Target: a mean nearest-neighbour distance of 1.8954 Å for Si6SnC7 (R3m), within 0.0007 Å. Setting varied: biaxial strain in the (0001) plane. Method: PBEsol in VASP 6.6.1. For this question, the choice is limited to -2, -1, 0, +1 and +2 %, since those are the only settings at which runs are possible.

At −2 %, the result is 1.8876 Å. At this point the result is too low. It is known that stretching a crystal usually moves its atoms apart. Following that, the next run uses 0 %, and the value there is 1.8953 Å. That result is close enough to the target, and the search ends.